# Screening of crystals of space group P-43m for a target longitudinal speed of sound

Among 11 crystals of space group P-43m, one with a longitudinal speed of sound of 6.48 km/s (tolerance 0.20 km/s) is sought. Each candidate is calculated in turn at the GFN1-xTB level in tblite.

The table below gives the mean atomic mass for each candidate.

```
candidate  mean atomic mass (u)
Ge3C5                     34.74
GeC7                      19.59
Ge3Sn5                   101.43
Ge7Sn                     78.39
SiGe7                     67.06
Si3SnC4                   31.38
Al4SbP3                   40.33
Si5Ge3                    44.79
Si3GeC4                   25.62
Ge5C3                     49.90
Si3Ge4Sn                  61.69
```

For crystals of space group P-43m, earlier results indicate that a higher mean atomic mass mostly goes with a lower longitudinal speed of sound. The next candidate is chosen on this basis.

First run: Ge3C5, with a longitudinal speed of sound of 8.53 km/s. Above target. Next is Ge5C3, with a higher mean atomic mass (49.90 u). Result: 6.22 km/s. Fitting a straight line to the last two points, the target corresponds to a mean atomic mass near 48.19 u. Si5Ge3, at 44.79 u, is the nearest candidate left and yields 6.42 km/s. This is the required crystal. The search is complete after three runs.